The question here is at which biaxial strain in the (001) plane the density of P3N5 (Imm2) reaches 3.366 g/cm³, within 0.010 g/cm³. Calculations with PET-OMat-S in UPET 0.3.1 answer it. Since the calculations can only be done at -2.4, -1.2, 0, +1.2 and +2.4 %, the question really comes down to which of these settings gets closest.

Starting at 0 %, the value is 3.498 g/cm³.

The current result is too high, and stretching a crystal usually lowers its density. Putting those two together, the next setting to try was +1.2 %. It gave 3.436 g/cm³.

If the value changed linearly, the target would be reached near +2.6 %. So the next run is at +2.4 %, the nearest setting available, giving 3.369 g/cm³.

Since this is within the tolerance, the search is finished, with three runs in total.